We want a band gap of 1.447 eV for InAlSb2 (P-4m2), within 0.006 eV. The setting to change is the pressure. All runs are HSE06+D3(BJ) calculations in VASP. We did not relax the structures again. They had been relaxed with LDA before. Only a fixed set of settings can be used. These are 0, 2, 4 and 8 GPa.

We start at 0 GPa. The result is 1.506 eV. We started at an extreme setting. The value there is too high. This leaves settings on one side only. Next comes 4 GPa, with a result of 1.445 eV. This meets the target. The search is over after two runs. By interpolation, the setting for exactly 1.447 eV is about 3.87 GPa.